### Matching a wanted minimum direct gap within crystals that contain selenium

The question is which of 13 crystals that contain selenium has a minimum direct gap of 1.543 eV, within 0.070 eV. I calculated the minimum direct gap one candidate at a time with r2SCAN in GPAW.

From earlier calculations I already had the formation energy of each candidate:

| candidate | structure | formation energy (eV/atom) |
|---|---|---|
| Zn2HgTe2Se | P3m1 | -0.48 |
| Al3InSe6 | Cm | -0.86 |
| GaIn3Te2Se2 | F222 | -0.40 |
| AlGaIn6Se8 | Amm2 | -0.64 |
| InCuSeS | Pmm2 | -0.60 |
| CsNaMgSe2 | P-4m2 | -0.97 |
| Zn2CdSeS2 | P3m1 | -0.85 |
| CaMg2CdSe4 | Cm | -1.40 |
| Zn6TeSeS4 | P3m1 | -0.86 |
| Al4Cu2AsPSe4 | C222 | -0.72 |
| Cd4SeS3 | Pm | -0.80 |
| ZnCd2SeS2 | Imm2 | -0.84 |
| ZnHgSe2 | P-4m2 | -0.55 |

I chose the next candidate using a trend from earlier results: for crystals that contain selenium, a higher formation energy mostly means a smaller minimum direct gap.

The first candidate is ZnHgSe2, and its minimum direct gap comes out as 0.410 eV.

That is too low. The next candidate has a lower formation energy. It is CsNaMgSe2, at -0.97 eV/atom, and it gives 2.108 eV.

A linear estimate from the last two results gives a formation energy of roughly -0.83 eV/atom, so I went with ZnCd2SeS2 (-0.84 eV/atom), the closest left, and got 1.556 eV.

So this is the crystal I was looking for.